This entry tracks a search over share of Ge replaced by P for Si3Ge5Pb2 (I-4m2). The target is a density of states near the Fermi level of 0.11 states/eV per atom within 0.01 states/eV per atom, and each run uses PBE in CP2K 2026.2. Relaxation of the structures was done separately, with PBEsol, ahead of these runs. Runs can be done at 0, 4, 10 and 20 % only.

At 20 %, the first calculation returns 0.27 states/eV per atom. With the starting run at the edge of the range and its value too high, all remaining candidates lie on one side. Result for 10 %: 0.19 states/eV per atom. A straight line through the last two runs reaches the target near 0.0 %. The nearest available setting is 0 %, which gives 0.11 states/eV per atom. That is within tolerance, so the search stops here.